Search among films that contain thorium for a specified surface energy

Which of 10 films that contain thorium has a surface energy of 2.8 J/m², within 0.1 J/m²? The surface energy is calculated with PET-OMat-S in UPET 0.3.1, one candidate at a time. In the following table, the mean nearest-neighbour distance known from earlier calculations is shown for each candidate.

```
candidate      crystal structure    film  mean nearest-neighbour distance (Å)
ThAu2Si2(100)             I4/mmm   4.3 Å                                 2.64
ThWB4(010)                  Cmmm   4.8 Å                                 2.05
ThBi2(100)                P4/nmm   6.8 Å                                 3.26
Th3Ge2(101)               P4/mbm   7.3 Å                                 2.92
ThB12(001)                 Fm-3m   3.8 Å                                 1.75
ThAg2(11-20)              P6/mmm   9.6 Å                                 2.96
ThInNi(10-10)              P-62m  12.5 Å                                 2.80
ThRu2Ge2(100)             I4/mmm   6.4 Å                                 2.58
ThN(001)               rock salt   7.7 Å                                 2.53
ThPdSn(110)         half-Heusler   9.5 Å                                 2.83
```

For films that contain thorium, a lower surface energy has mostly been found together with a larger mean nearest-neighbour distance in earlier results, and candidates are chosen on this basis. A first calculation is made for ThAu2Si2(100), giving 1.1 J/m². As the value lies below the target, ThB12(001) is selected, having a smaller mean nearest-neighbour distance of 1.75 Å. It gives 2.9 J/m². The crystal looked for is thus identified, its result matching the target of 2.8 J/m².